Among 16 crystals that contain silicon, one with a minimum direct gap of 4.4 eV within 0.2 eV is sought. The calculations use rVV10 in VASP, one candidate at a time. These results rest on structures relaxed earlier with PBEsol.

The table gives the known mean atomic mass of every candidate.

```
candidate   structure  mean atomic mass (u)
CdCu2SiTe4      I-42m                    97
HfSi2C3          P3m1                    45
Si2SnC3          P3m1                    35
SiGe               Cm                    50
Si3N4           I-43d                    20
In2Si2O7         C2/m                    36
TiSi2C3          P3m1                    23
Si6Ge7Sn           R3                    57
Si4GeSnN8          Pm                    30
Si11Ge           P3m1                    32
SiGe5N8            Pm                    36
SiO2           P6_222                    20
TiSiO4           P2/c                    23
Si7Ge5           Pmm2                    47
Si2GeC3          P3m1                    27
SiGe5C6          P31m                    39
```

Guiding the choice is a rule from earlier results for crystals that contain silicon: as mean atomic mass rises, minimum direct gap mostly falls.

The first candidate is TiSi2C3, with a minimum direct gap of 1.3 eV. Since the result is too low, Si3N4 is chosen next for its lower mean atomic mass of 20 u, and it gives 4.3 eV. Being within the tolerance, this crystal concludes the search.